The task is to find the biaxial strain in the (0001) plane at which TaSi2Ge2C (P3m1) has a mean nearest-neighbour distance of 2.1601 Å, within 0.0008 Å. Calculations with PBE in VASP provide the answer. For this task, you pick your runs from -4.5, -3, -1.5 and 0 % and from nothing else.

The first run, at 0 %, gives 2.1763 Å. So far the result is too high. We know that stretching a crystal usually moves its atoms apart. This tells us which side to search, and the next run uses −3 %, which gives 2.1622 Å. The value moved toward the target but did not reach it. You continue to −4.5 % and get 2.1601 Å. With this result the search is complete.